For Ba2HfTiO6 (P4/mmm), the task is to tune the biaxial strain in the (110) plane until the minimum direct gap is 1.990 eV to within 0.005 eV. The calculations were done with PBE in GPAW. Structural relaxation was done separately, with r2SCAN, before any of these values were calculated. Keep in mind that runs are only possible at -3, -2, -1 and 0 %, so the answer has to be one of those settings.

I started at 0 % and got 2.013 eV. Since the first run used an extreme setting and its value was too high, the search can only move one way from there. The next run, with -2 %, gave 1.962 eV. From the last two runs, a linear estimate gives about -0.9 %. The next run is at -1 %, the closest setting available, and it gives 1.992 eV. That's within the tolerance, so the search is done.